This section looks for a transverse speed of sound of 2.94 km/s, within 0.07 km/s, among 10 crystals of space group Imm2. We compute the transverse speed of sound of each candidate separately, with SevenNet-0 in SevenNet 0.13.0. The table below gives the mean nearest-neighbour distance of every candidate. These values come from earlier calculations.

```json
[
  {"candidate": "AlGa3InP5", "mean nearest-neighbour distance (Å)": 2.405},
  {"candidate": "AlGa3InSb5", "mean nearest-neighbour distance (Å)": 2.717},
  {"candidate": "W2MoN3", "mean nearest-neighbour distance (Å)": 2.178},
  {"candidate": "Ta3AsP2", "mean nearest-neighbour distance (Å)": 2.528},
  {"candidate": "AlGa3InN5", "mean nearest-neighbour distance (Å)": 1.977},
  {"candidate": "SiGe", "mean nearest-neighbour distance (Å)": 2.407},
  {"candidate": "AlGa3InAs5", "mean nearest-neighbour distance (Å)": 2.512},
  {"candidate": "Hf2Ti2NbC3N2", "mean nearest-neighbour distance (Å)": 2.214},
  {"candidate": "Mg4Cd3O7", "mean nearest-neighbour distance (Å)": 2.048},
  {"candidate": "Si3Ge5Sn2", "mean nearest-neighbour distance (Å)": 2.482}
]
```

Earlier results for crystals of space group Imm2 show that those with a larger mean nearest-neighbour distance mostly have a lower transverse speed of sound. This guides the choice of candidate. For Hf2Ti2NbC3N2, the first candidate, the transverse speed of sound is 3.93 km/s. The result is too high. We turn to a larger mean nearest-neighbour distance and choose Ta3AsP2 (2.528 Å). It yields 2.33 km/s. A straight line through the last two results puts the target at a mean nearest-neighbour distance of about 2.408 Å. Of the crystals left, SiGe comes nearest, with 2.407 Å. It gives 2.93 km/s. This meets the target of 2.94 km/s, so the search ends here.